# A search among crystals of space group P4/nmm that contain copper for a given maximum zone-centre phonon frequency without LO shift

Among 12 crystals of space group P4/nmm that contain copper, one with a maximum zone-centre phonon frequency without LO shift of 334 cm⁻¹, within 10 cm⁻¹, is sought. Calculations with PBEsol in VASP are run one candidate at a time.

The candidates and their known mean atomic masses are listed below.

\begin{tabular}{lr}
\hline
candidate & mean atomic mass (u) \\
\hline
ZrAl2Cu & 52.18 \\
TiCu & 55.71 \\
LaCuSeO & 74.36 \\
NaCuS & 39.53 \\
LaCuSO & 62.63 \\
BaCuSF & 62.98 \\
CsCuCl2 & 66.84 \\
BaCuTeF & 86.87 \\
BaCuSeF & 74.71 \\
Cu2Sb & 82.95 \\
ZrCuSn2 & 98.05 \\
ZrCuPb2 & 142.29 \\
\hline
\end{tabular}

Among crystals of space group P4/nmm that contain copper, a higher mean atomic mass mostly goes with a lower maximum zone-centre phonon frequency without LO shift. This follows from earlier results and guides the search.

For ZrCuPb2, the first candidate, the calculated maximum zone-centre phonon frequency without LO shift is 165 cm⁻¹. This is too low, so the next candidate has a lower mean atomic mass: ZrCuSn2, with 98.05 u. It gives 206 cm⁻¹. The result is below the target. The next choice is BaCuSF, with a lower mean atomic mass of 62.98 u. It gives 298 cm⁻¹. A straight line through the last two results puts the target at a mean atomic mass of about 49.26 u. Of the candidates left, ZrAl2Cu comes nearest, with 52.18 u. It gives 333 cm⁻¹. This crystal meets the target. The search took four runs.